At which share of Y replaced by Lu does the bulk modulus of YN (rock salt) come to 159 GPa, within 1 GPa? This question is addressed by PBE calculations performed with VASP 6.6.1. No settings other than 0, 25, 50 and 100 % were included in the calculations.

A first run is performed at 25 % and gives 164 GPa.

As the result lies above the target and the direction of change is not yet known, a second calculation is carried out at 0 %. It gives 159 GPa.

Agreement with 159 GPa is thus achieved within the tolerance, concluding the search after two runs.